Calculations with PBE in VASP 6.6.1 were used to find at which strain along [0001] under uniaxial stress the mean nearest-neighbour distance of TiCo6SiGe5 (P-6m2) came to 2.3844 Å, within 0.0030 Å. The available settings were limited to -2, -1, 0, +1 and +2 %, and no runs were made at other values.

The search began at 0 %, where the calculation gave 2.4139 Å. -1 % was tried next and gave 2.3993 Å. It had been chosen because the value was too high and because stretching a crystal usually moves its atoms apart.

From the last two runs, a linear estimate placed the target at roughly -2.0 %. The nearest setting available was -2 %, which gave 2.3838 Å. This lay within the tolerance, and no further settings were tried.